The question was which of 13 crystals of three elements had a mean nearest-neighbour distance of 2.59 Å, within 0.04 Å. We calculated the mean nearest-neighbour distance one candidate at a time, with SevenNet-0 in SevenNet. The table below lists the known mean atomic mass of each candidate.

| candidate | structure | mean atomic mass (u) |
|---|---|---|
| CdPbF4 | R-3m | 65.93 |
| ZrSi3O8 | C2 | 25.29 |
| ScGaN2 | P-4m2 | 35.67 |
| Sc4AlN5 | Immm | 27.68 |
| CoSiGe | P4/mmm | 53.22 |
| CoNi3Si8 | Pm-3m | 38.31 |
| SrPbS2 | R-3m | 89.73 |
| Zr3HfS8 | P-42m | 59.05 |
| TaNbN2 | Pc | 75.47 |
| SrVBi2 | I4/mmm | 139.13 |
| AlIn3Sb4 | Pmm2 | 107.31 |
| Zr2CO | Fd-3m | 52.61 |
| InCu2Sb | P-6m2 | 90.92 |

We relied on a trend seen in crystals of three elements. Where the mean atomic mass was higher, the mean nearest-neighbour distance was mostly larger too. The next candidate was picked on that basis. Sc4AlN5 was calculated first. The mean nearest-neighbour distance was 2.17 Å. Too low. The next candidate needed a higher mean atomic mass. CdPbF4 had 65.93 u and gave 2.40 Å. Fitting a straight line to the last two results gave a mean atomic mass of about 97.53 u. The next run was on InCu2Sb, with 90.92 u. The value was 2.63 Å. The crystal matched the target. We stopped here.